**Finding a mean nearest-neighbour distance match among crystals of space group R-3m**

This search looks for a crystal among 12 crystals of space group R-3m whose mean nearest-neighbour distance comes to 2.41 Å, to within 0.02 Å. Each is calculated in turn with PET-OMat-S in UPET 0.3.1.

Mean atomic mass is already known for all candidates:

| candidate | mean atomic mass (u) |
|---|---|
| Ag3P | 88.6 |
| PtRh | 149.0 |
| Nb2AgRu3 | 99.5 |
| TiPtSi4 | 59.2 |
| Zr6TiN7 | 49.5 |
| MgCdO2 | 42.2 |
| LiNbN2 | 32.0 |
| Fe2TeSe | 79.6 |
| HfTa2Nb2N5 | 79.6 |
| Zr3Sn3N8 | 53.0 |
| KTlO2 | 68.9 |
| Li2Zn4NiPt | 66.1 |

Among crystals of space group R-3m, earlier results link a higher mean atomic mass to a larger mean nearest-neighbour distance in most cases. The search uses this to pick the next candidate. Run 1, Nb2AgRu3: 2.70 Å. Result too high. Next candidate Zr3Sn3N8, mean atomic mass 53.0 u, lower than before. Result 2.13 Å. The result is below target, so Ag3P, with a higher mean atomic mass of 88.6 u, is next. It gives 2.41 Å. This crystal meets the target within tolerance. The search stops here.